At which pressure does the lattice parameter a of Ni2SbAs (P-6m2) come to 3.754 Å, within 0.007 Å? This is determined from PBE calculations carried out in GPAW. Runs can be performed at 0, 2, 4 and 8 GPa and at no other settings.

The first run, at 2 GPa, gives 3.793 Å. The current value is too high. It is known that pressure usually shortens the lattice parameters. The search therefore moves to 4 GPa, which yields 3.775 Å.

From a linear estimate based on the last two runs, the target lies at about 6.3 GPa. The next run is therefore made at 8 GPa, the nearest available setting, and gives 3.741 Å. The search ends without a suitable setting. Although 3.754 Å lies between the results for the adjacent settings 4 GPa and 8 GPa, both fall outside the tolerance. The nearer result is that for 8 GPa, 3.741 Å, and a straight line between the two reaches the target at about 6.5 GPa.

The table below lists every run from the preceding description, ordered by time of execution.

| pressure (GPa) | a (Å) |
|---|---|
| 2 | 3.793 |
| 4 | 3.775 |
| 8 | 3.741 |